ZrS2 (CdI2 type): adjusting biaxial strain in the plane normal to [001] to reach a required shortest interatomic distance

We seek the biaxial strain in the plane normal to [001] for which the calculated shortest interatomic distance of ZrS2 (CdI2 type) equals 2.514 Å within 0.001 Å. All runs use PBEsol in the unnamed code. Calculations are available only at the following settings: -3, -2.5, 0, +1 and +2 %.

We begin at +2 %, which yields 2.547 Å.
The current value is too high, and stretching a crystal usually moves its atoms apart. Accordingly, +1 % is chosen next. It gives 2.540 Å.
The last two results, joined by a straight line, meet the target at about -2.71 %. At -2.5 %, the available setting closest to this, the result is 2.517 Å.
A linear estimate gives about -2.96 %. The next run uses the nearest available setting, -3 %, and yields 2.514 Å.
This is within the tolerance, so the search ends.

The table that follows summarizes every run above, ordered as performed.

\begin{tabular}{lr}
\hline
strain (\%) & shortest distance (Å) \\
\hline
2 & 2.547 \\
1 & 2.540 \\
-2.5 & 2.517 \\
-3 & 2.514 \\
\hline
\end{tabular}